Target: a Young's modulus of 176.1 GPa, within 5.0 GPa, among 10 crystals of four elements. Candidates are computed one by one using PET-OMat-S in UPET.

From earlier calculations, the candidates have the following mean nearest-neighbour distances:

```
candidate    structure  mean nearest-neighbour distance (Å)
ZnCdHg2Te4       I-42m                                 2.76
YScIn2N4          P2/m                                 2.33
Sc2Nb2AgAu         P-1                                 2.85
Ni3PdPt4Si8         Pm                                 2.37
Ta2Nb2VC5         Imm2                                 2.19
Ni2Pd2Si3Sn         Pm                                 2.37
AlFe2SbO6           R3                                 1.98
GaFe2Cu2Ag3       Pmmm                                 2.66
Li2La2Si2Sn     Cmc2_1                                 2.79
V2Pd2Si3Ge          Pm                                 2.45
```

Among crystals of four elements, a larger mean nearest-neighbour distance has mostly gone with a lower Young's modulus in earlier results. The choice follows this.

The first candidate is YScIn2N4, with a Young's modulus of 217.2 GPa.

Since the value is too high, we pick V2Pd2Si3Ge with its larger mean nearest-neighbour distance (2.45 Å) and obtain 177.5 GPa.

That is within tolerance. This crystal is the one looked for, and the search ends.